**Screening crystals that contain tin by band gap**

The target was a band gap of 2.5 eV, within 0.1 eV, among 15 crystals that contain tin. Calculations used PW91 in GPAW 26.7.0, one candidate at a time. Before these calculations, the structures were relaxed with PBE.

The table below gives the known mean atomic mass of every candidate.

<table>
<tr><th>candidate</th><th>structure</th><th>mean atomic mass (u)</th></tr>
<tr><td>BaSr2MgSn2O8</td><td>P-3m1</td><td>50</td></tr>
<tr><td>ZrSnPb2O6</td><td>Fm-3m</td><td>72</td></tr>
<tr><td>SnPTe3</td><td>P2_1/c</td><td>106</td></tr>
<tr><td>InCuAg5Sn</td><td>Pmm2</td><td>105</td></tr>
<tr><td>HfSnSe4</td><td>Pc</td><td>102</td></tr>
<tr><td>ZrTiSn2O6</td><td>R3m</td><td>47</td></tr>
<tr><td>Ni3CuAg3AuSn4</td><td>P2/m</td><td>103</td></tr>
<tr><td>Hf2SiSnO8</td><td>Cmm2</td><td>53</td></tr>
<tr><td>SnBi2Te2S2</td><td>I-4m2</td><td>122</td></tr>
<tr><td>SnO2</td><td>P3_121</td><td>50</td></tr>
<tr><td>CsSnF3</td><td>cubic perovskite</td><td>62</td></tr>
<tr><td>LaTiAlSnO6</td><td>F-43m</td><td>43</td></tr>
<tr><td>Ni3Cu2Ag3Sn4</td><td>P2/m</td><td>92</td></tr>
<tr><td>YSnSbS4</td><td>I-4m2</td><td>65</td></tr>
<tr><td>SnSiO4</td><td>P2_1</td><td>35</td></tr>
</table>

For crystals that contain tin, earlier results indicated that the band gap was mostly smaller when the mean atomic mass was higher. Candidates were picked on that basis. Candidate 1, Ni3Cu2Ag3Sn4, gave a band gap of 0.0 eV. The result lay below the target. The next candidate, LaTiAlSnO6, had a lower mean atomic mass (43 u) and gave 2.0 eV. Too low. A lower mean atomic mass was sought, and SnSiO4, at 35 u, gave 2.6 eV. This was the crystal sought, and the search for 2.5 eV ended after three runs.